The question is which biaxial strain in the (0001) plane brings the density of BN (wurtzite) to 3.46 g/cm³, within 0.01 g/cm³. Calculations with PET-OMAD-S in UPET 0.3.1 answer it. The set of possible settings is limited to -0.75, 0, +0.75 and +1.5 %.

The search starts at 0 %. The result is 3.51 g/cm³.

So far the result is too high. Since stretching a crystal usually lowers its density, the next setting is +0.75 %. It gave 3.46 g/cm³.

The value falls inside the tolerance. The search took two runs in all.